## Selecting a crystal from crystals of space group P4/mmm that contain selenium by its elastic constant C12

Which of 9 crystals of space group P4/mmm that contain selenium has an elastic constant C12 of 76 GPa, within 2 GPa? The elastic constant C12 is calculated for one candidate at a time with PET-OMat-S in UPET 0.3.1. Before the search begins, the formation energy of each candidate is taken from earlier calculations and listed in the table that follows.

| candidate | formation energy (eV/atom) |
|---|---|
| Sn2Pb2TeSe2S | −0.43 |
| Mg4As2Se | −0.50 |
| CuGeTeSe | −0.05 |
| K4SrSe2I2 | −1.32 |
| AlSnAsSe | −0.21 |
| AlPbAsSe | −0.16 |
| K3BaSe2Cl | −1.55 |
| AlGeAsSe | −0.19 |
| Sn4Te2SeS | −0.31 |

In earlier results for crystals of space group P4/mmm that contain selenium, the elastic constant C12 mostly rises with the formation energy, so that a higher formation energy goes with a higher elastic constant C12. The candidates are chosen accordingly. For the first candidate, K3BaSe2Cl, the calculation gives 8 GPa. Because the value is too low, the search turns to CuGeTeSe, which has a higher formation energy (−0.05 eV/atom). The calculation gives 77 GPa. That meets the target of 76 GPa within the tolerance, and the search stops after two runs.